Hunting through crystals that contain titanium for a target volume per atom

Among 13 crystals that contain titanium, I looked for a volume per atom of 11.431 Å³ to within 0.200 Å³, calculating one candidate at a time with r2SCAN in the unnamed code.

For every candidate, the mean atomic mass is already known:

| candidate | structure | mean atomic mass (u) |
|---|---|---|
| Ti2Sn3O10 | Cmm2 | 40.79 |
| TiNbV2O8 | Cmmm | 30.89 |
| TiTaVN3 | P-6 | 53.63 |
| ZrHfTiN3 | C2/m | 59.93 |
| HfTi2N | Cmmm | 72.06 |
| TiAlCuPt | F-43m | 83.37 |
| Ti3WCN | Imm2 | 58.91 |
| TiNi | Pmma | 53.28 |
| Ti2CuRu | P2_1/m | 65.09 |
| TiTaSi2C4 | P3m1 | 41.63 |
| Ti2In | P6_3/mmc | 70.18 |
| Ti2CN | Pmmn | 30.44 |
| HfTiMo2Si4 | C2/m | 66.32 |

For crystals that contain titanium, earlier results show a clear tendency: a higher mean atomic mass mostly comes with a larger volume per atom. I let this guide the choice.

First up is Ti2In, with a volume per atom of 18.388 Å³.

Since the value is too high, I chose Ti2CN, with a mean atomic mass of 30.44 u, which is lower. The result is 9.793 Å³.

By a straight line through the last two points, the target should lie at a mean atomic mass near 38.01 u. I chose Ti2Sn3O10 (40.79 u) and got 11.421 Å³.

With this, the search is over: this crystal is the one I was after.